Using tblite and GFN1-xTB, a series of runs was performed on Ga4SbAs3 (Cm) to locate the biaxial strain in the (001) plane at which its volume per atom equals 25.560 Å³ within 0.020 Å³. The available settings are limited to 0, +0.5, +1 and +1.5 %.

The value obtained at 0 %, the starting point, is 25.279 Å³. The result up to this point is too low. Given that stretching a crystal usually gives it more volume, the setting +0.5 % is taken next, and it gives 25.417 Å³.

According to a straight line through the last two values, the target should be met at roughly +1.02 %. The run at +1 %, the nearest setting available, gives 25.555 Å³. As this lies within the tolerance around the target value, 25.560 Å³, the search stops here after three runs.